Among 9 crystals of space group Pmm2 that contain phosphorus, which one has a minimum direct gap of 0.21 eV, to within 0.04 eV? Candidates are calculated one after the other with r2SCAN in VASP 6.6.1. The crystal structures used in these calculations had previously been relaxed with PBE. The known values of mean atomic mass for the candidates are given below.

| candidate | mean atomic mass (u) |
|---|---|
| Al3GaAsP3 | 39.8 |
| Al3Ga3AsP5 | 43.3 |
| Al3InAsP3 | 45.5 |
| Al3In3AsP5 | 54.6 |
| Al4As3P | 45.5 |
| Ga4As3P | 66.8 |
| Al4SbAs2P | 51.3 |
| Ga3InSbP3 | 67.3 |
| Ga6AsP5 | 54.0 |

In earlier results for crystals of space group Pmm2 that contain phosphorus, those with a higher mean atomic mass have mostly shown a smaller minimum direct gap. The search makes use of this relation when selecting candidates.

Starting with Al3GaAsP3, the result obtained is 1.90 eV. Being above the target, this result points to a crystal with a higher mean atomic mass. Ga4As3P, whose mean atomic mass is 66.8 u, gives 0.92 eV. Since the result exceeds the target, the next candidate should have a higher mean atomic mass. Ga3InSbP3, at 67.3 u, is selected and yields 0.21 eV. The value agrees with the target of 0.21 eV within the tolerance, so this crystal is the one being looked for.